**Adjusting the strain along [0001] under uniaxial stress to set the density of Sc2GaInO6 (P-3m1)**

For Sc2GaInO6 (P-3m1), the aim was to find the strain along [0001] under uniaxial stress at which the density came to 4.849 g/cm³, to within 0.004 g/cm³. This was done by calculations with SevenNet-l3i5, using SevenNet 0.13.0. No settings other than -1.5, -0.75, 0, +0.75 and +1.5 % could be used for the runs.

The search began at 0 %, where the value came out at 4.870 g/cm³.
Because stretching a crystal usually lowers its density, and the value up to this point was too high, +1.5 % was taken as the next setting. It yielded 4.826 g/cm³.
A straight line through the two most recent runs met the target at roughly +0.72 %. Since +0.75 % was the nearest available setting, it was taken next. It gave 4.848 g/cm³.
The result was therefore close enough to the target of 4.849 g/cm³, and no further runs were made.